Which biaxial strain in the (010) plane brings the density of Ni3Cu3Sn2 (Pm) to 9.38 g/cm³, within 0.03 g/cm³? Calculations with r2SCAN, carried out in VASP, settle this. Runs are possible at -2.4, -1.2, 0, +1.2 and +2.4 % and at no other setting.

The search starts at 0 %, where the value is 9.50 g/cm³. The current value is too high. Since stretching a crystal usually lowers its density, the setting should move accordingly. The next run uses +2.4 %. Its value is 9.26 g/cm³. By a linear estimate, the target lies at about +1.2 %. The closest setting we can use is +1.2 %, which gives 9.38 g/cm³. This lies within the tolerance. The search ends here.

All of these runs are collected in the following table. They appear in the order in which they were carried out.

```
strain (%)  density (g/cm³)
0                      9.50
2.4                    9.26
1.2                    9.38
```